Calculations with PET-MAD-S 1.6 in UPET were used to find the pressure giving LuScAl2O6 (P2_1/c) a density of 5.627 g/cm³, within 0.020 g/cm³. No runs were possible between or beyond the listed settings, which were 0, 3, 6, 9 and 12 GPa.

At 0 GPa, the first run gave 5.577 g/cm³.

Because pressure raises the density and the value so far was too low, the setting 6 GPa was tried next. It gave 5.797 g/cm³.

The target lay between the results at 0 GPa and 6 GPa, so the next run was made at 3 GPa, between the two. It gave 5.686 g/cm³.

The search stopped here with no setting inside the tolerance. The target, 5.627 g/cm³, lay between the results of the adjacent settings 0 GPa and 3 GPa, and neither was within the tolerance. Of the two, 0 GPa was closer, with 5.577 g/cm³. A straight line between the results met the target at about 1.4 GPa.